The question is at which biaxial strain in the (001) plane the mean nearest-neighbour distance of TiSnPb2O6 (Pmm2) equals 2.0737 Å, to within 0.0006 Å. It is answered by SevenNet-0 calculations carried out in SevenNet. Runs are available only at the following settings: -1, -0.5, 0, +0.5 and +1 %.

At 0 %, the calculated value is 2.0715 Å. Because stretching a crystal usually moves its atoms apart, and the value obtained so far is too low, the search moves to +1 %. This run gives 2.0764 Å. A straight line through the two most recent results crosses the target at approximately +0.45 %. Calculated at +0.5 %: 2.0741 Å. The search is terminated: the tolerance is satisfied after three runs.